Search over biaxial strain in the (001) plane for a target mean nearest-neighbour distance in Hf8C3N3 (C2/m)

The target is a mean nearest-neighbour distance of 2.2368 Å for Hf8C3N3 (C2/m), with a tolerance of 0.0010 Å. We vary the biaxial strain in the (001) plane and compute each setting with r2SCAN in VASP 6.6.1. We restrict the calculations to the settings -2, -1, 0, +1 and +2 %, since the setup admits no others.

Starting at 0 %, we find 2.2338 Å. The current value is too low. Since stretching a crystal usually moves its atoms apart, the search moves to +2 %, which gives 2.2399 Å. The last two runs define a line that meets the target at roughly +1.0 %. We take the nearest setting, +1 %, and get 2.2365 Å. This lies within the tolerance, and the search ends after three runs.

The table below lists all runs described above, in the order in which we make them.

| strain (%) | mean nearest-neighbour distance (Å) |
|---|---|
| 0 | 2.2338 |
| 2 | 2.2399 |
| 1 | 2.2365 |